# Finding the right band gap among crystals that contain zinc

Calculations with r2SCAN in VASP, made one candidate at a time, are used to find which of 10 crystals that contain zinc reaches a band gap of 5.72 eV, within 0.20 eV. The crystal structures had already been relaxed with LDA before these calculations were made.

The mean atomic mass of each candidate is already known, and is listed below.

```
candidate            mean atomic mass (u)
Zn2SnTeSe2 (I4/mmm)                 89.17
MgZnSi2O6 (R3)                      24.18
MgZnSn2O6 (R3)                      42.31
MgZnGe2O6 (R3)                      33.09
Zn4Si3GeSb8 (P-4)                   87.03
Mg3ZnCd4S8 (Pm)                     52.78
Mn6ZnGaN2 (Fm-3m)                   49.27
Ta2Zn4O9 (P-3c1)                    51.16
ZnPt3 (Cu3Au type)                 162.66
ZnPtSb2 (P-3m1)                    126.00
```

Earlier results for crystals that contain zinc show that those with a higher mean atomic mass mostly have a smaller band gap, which helps to guide the choice.

First up is MgZnGe2O6: its band gap comes out at 3.91 eV.

That is too low, so the next candidate should have a lower mean atomic mass: MgZnSi2O6, with 24.18 u. It gives 5.67 eV.

This crystal is the one the search set out to find.